At which volume per atom does the band gap of AlN (rock salt) reach 6.73 eV, within 0.01 eV? I answer this question with PBE0 calculations in VASP 6.6.1. The settings at which I am able to carry out runs are 7.612, 8.229, 8.253, 8.266, 8.421, 8.59, 8.604, 8.758 and 8.927 Å³.

I start with a run at 7.612 Å³ and obtain 7.25 eV. Since I began at an extreme setting and the value was too high, every remaining candidate lies on one side of it. I therefore move to 8.253 Å³ and obtain 6.76 eV. A straight line through the last two runs reaches the target at about 8.292 Å³. The nearest setting available is 8.266 Å³, which gives 6.73 eV. This is within the tolerance, so the search ends here.